## Finding the biaxial strain in the (001) plane that gives HfNF (P-1) the minimum direct gap we want

Here we're looking for the biaxial strain in the (001) plane that gives HfNF (P-1) a minimum direct gap of 4.33 eV, within 0.01 eV. The calculations are done with HSE06@PBE in GPAW 26.7.0. For the structures, we started from ones relaxed with PBE. We can only run it at -1, 0, +1 and +2 %, so those are the settings to pick from.

At +2 %, the result is 4.21 eV. Too low on the first try, and that was at the end of the range, so there is nothing further in that direction. We go to +1 %, which comes out at 4.27 eV. A straight line through the last two runs hits the target at about 0.0 %. The nearest setting we can use is 0 %, which gives 4.32 eV. This is close enough to 4.33 eV, within the tolerance, so the search is done after three runs.